Exercise: at which pressure does the density of YOF (R-3m) reach 5.263 g/cm³, within 0.020 g/cm³? Calculations with SevenNet-0 in SevenNet answer this. The available settings are limited to 0, 2.5, 5 and 10 GPa.

The first run, at 0 GPa, gives 5.070 g/cm³. Because pressure raises the density, a result that is too low calls for 2.5 GPa next. It gives 5.169 g/cm³. Drawing a straight line through the last two points puts the target near 4.9 GPa. We run the nearest setting, 5 GPa, and get 5.260 g/cm³. The result meets the target 5.263 g/cm³ within the tolerance, so no further run is needed.